## Finding the biaxial strain in the (110) plane at which Te (Pm-3m) reaches a target in-plane stress

At which biaxial strain in the (110) plane does the in-plane stress of Te (Pm-3m) reach -1.002 GPa, within 0.080 GPa? This question is answered by calculations with MS2 in GPAW. Each run must use one of the following settings: -1.5, -0.75, +0.75 and +1.5 %.

The first run, at -0.75 %, gives -0.530 GPa. It is known that more stretching needs more tensile stress. With the present value too high, the search therefore continues with -1.5 %, and the result is -1.008 GPa. With this value the target of -1.002 GPa is met within the tolerance, and the search is finished.